The goal is an ionisation energy of 4.478 eV, within 0.200 eV, among 14 films that contain zirconium. The candidates are calculated one by one with r2SCAN in VASP 6.6.1.

Earlier calculations already give the mean nearest-neighbour distance of each candidate, as listed in the table below.

| candidate | crystal structure | film | mean nearest-neighbour distance (Å) |
|---|---|---|---|
| ZrBN2Cl(100) | I-4m2 | 5.9 Å | 1.743 |
| ZrTiO4(001) | C2/m | 7.2 Å | 1.932 |
| ZrSO(100) | P4/nmm | 3.6 Å | 2.265 |
| SrZrO3(100) | Pnma | 8.7 Å | 2.121 |
| Sr2ZrTiO6(100) | I4/m | 8.4 Å | 2.050 |
| ZrSe2(100) | Pca2_1 | 13.3 Å | 2.604 |
| ZrCoSb(110) | half-Heusler | 10.8 Å | 2.535 |
| ZrHfO4(100) | Cmmm | 6.8 Å | 1.987 |
| ZrSiC2(10-10) | P6_3mc | 8.5 Å | 1.921 |
| Zr2HfTiO8(010) | Cmmm | 10.3 Å | 1.988 |
| SrZrPI(11-20) | R3m | 4.0 Å | 2.731 |
| ZrS2(100) | Pca2_1 | 12.8 Å | 2.481 |
| ZrSeO(100) | P4/nmm | 5.5 Å | 2.321 |
| ZrGeO4(010) | Cmmm | 13.4 Å | 1.924 |

Earlier results for films that contain zirconium show that those with a larger mean nearest-neighbour distance mostly have a lower ionisation energy, and this guides which candidate to try next.

The search begins with ZrSeO(100), at 5.097 eV. Because the result is too high, we choose ZrS2(100) next, whose mean nearest-neighbour distance of 2.481 Å is larger. Its value is 4.428 eV. With this result the search is complete, as this crystal is the one we set out to find.